**Finding a crystal with a given density among crystals of space group Cmce**

Calculations with LDA in SIESTA were used to find, among 11 crystals of space group Cmce, one whose density is 6.03 g/cm³, within 0.10 g/cm³. One candidate was calculated at a time.

Known values of the mean atomic mass for all candidates are listed below.

```
candidate,mean atomic mass (u)
CoGe2,68.1
Ga,69.7
RuGe2,82.1
Ca2IrO4,48.1
Li3InO2,27.9
NiGe2,68.0
PtGe2,113.4
Ca2TaO4,46.4
Sb,121.8
PdGe2,83.9
As,74.9
```

For crystals of space group Cmce, a higher mean atomic mass has been found in earlier results to go mostly with a higher density. The choice was guided by this. The first candidate taken was PdGe2, and its density came out as 8.22 g/cm³. The result exceeded the target, and Ca2IrO4, whose mean atomic mass was 48.1 u, was chosen for its lower mean atomic mass. It gave 6.62 g/cm³. A straight line through the last two results puts the target at a mean atomic mass of about 34.9 u. Of the candidates left, Li3InO2 comes nearest (27.9 u), and it gave 3.66 g/cm³. The last two results, joined by a straight line, reach the target at a mean atomic mass of about 44.1 u. The candidate nearest to this, Ca2TaO4 (46.4 u), gave 6.10 g/cm³. This lies within the tolerance, and the search was stopped after four runs, with this crystal as the result.